# Dependence of the mean nearest-neighbour distance of CeO2 (fluorite) on the biaxial strain in the (001) plane

Calculations with r2SCAN, performed in VASP 6.6.1, are used to find the biaxial strain in the (001) plane at which CeO2 (fluorite) has a mean nearest-neighbour distance of 2.336 Å, allowing a deviation of 0.001 Å. Calculations are available only at the settings -2.4, -1.6, -0.8 and 0 %.

The first run, at −0.8 %, gives 2.345 Å. It is established that stretching a crystal usually moves its atoms apart. Since the value so far is too high, the search moved to −2.4 %, where the calculation gave 2.328 Å. A straight line through the last two runs reaches the target at about −1.65 %. The nearest available setting is −1.6 %, which gives 2.336 Å. The result falls within the tolerance, which ends the search after three runs.